Among 11 point defects in crystals that contain cadmium, one with a change in volume per atom of -6.11 %, within 0.30 %, is to be found. Candidates are calculated one at a time with PBE+D3(BJ) in Quantum ESPRESSO 7.5.

The candidates and their distance to the site's neighbours, taken from earlier calculations:

| candidate | crystal structure | defect | mean distance to neighbours (Å) |
|---|---|---|---|
| CdH2O2 | P-3m1 | Bi-doped, cell of 45 atoms | 2.391 |
| CdSn5O6 | Pmm2 | 16.7% N | 2.214 |
| Mg3Zn2CdO6 | P3m1 | 16.7% N | 2.136 |
| Cd4TeSe3 | Cm | 25% Sb | 2.813 |
| Cd2Hg2I5Cl3 | Pmm2 | Al-doped, cell of 24 atoms | 2.556 |
| CdHgI4 | P-4m2 | 25% Te | 2.820 |
| Cd2SeS | P3m1 | 25% Ga | 2.509 |
| Cd2HgTe2Se | P3m1 | 25% As | 2.617 |
| Cd6TeS5 | P3m1 | 16.7% Li | 2.459 |
| CdI2 | P3m1 | 16.7% Se | 2.737 |
| MgCdI2Br2 | Pmm2 | 25% Te | 2.775 |

The choice was guided by earlier results for point defects in crystals that contain cadmium: where the distance to the site's neighbours is larger, the change in volume per atom is mostly smaller.

Cd2SeS with 25% Ga is calculated first. Its change in volume per atom comes out as -1.92 %. The value lies above the target. A larger distance to the site's neighbours is therefore sought, and CdHgI4 with 25% Te, at 2.820 Å, gives -5.83 %. This crystal meets the target. The search was completed in two runs.